### Screening crystals of three elements for a given value of mean nearest-neighbour distance

One candidate at a time, revPBE+D3 calculations in GPAW give the mean nearest-neighbour distance of 10 crystals of three elements, with the aim of reaching 2.082 Å within 0.020 Å.

The candidates are listed below together with their known mean atomic masses.

```
candidate,mean atomic mass (u)
Cd2TeS (P3m1),96.12
Zn4SeS3 (P3m1),54.58
GaSBr (Pmmn),60.56
SiSnC2 (P6_3mc),42.70
ZnSnO2 (P4mm),54.02
Cd4SeS3 (P3m1),78.10
Hg4SeS3 (P3m1),122.19
GeSiC2 (P6_3mc),31.18
Cu2NF (P-4m2),40.02
AlB3P4 (P-43m),22.91
```

Among crystals of three elements, a higher mean atomic mass has mostly gone with a larger mean nearest-neighbour distance in earlier results, and the search uses this as a guide.

The first result is that of AlB3P4: 2.058 Å.

This is too low, so a crystal with a higher mean atomic mass is next: GeSiC2, whose mean atomic mass is 31.18 u. It gives 1.915 Å.

The result for GeSiC2 moved away from the target, against the rule of thumb, so the mean atomic mass is not all that counts. The search continues. With the value too low, a candidate with a higher mean atomic mass follows. ZnSnO2, whose mean atomic mass is 54.02 u, gives 2.089 Å.

This matches the target of 2.082 Å, so the search stops with this crystal.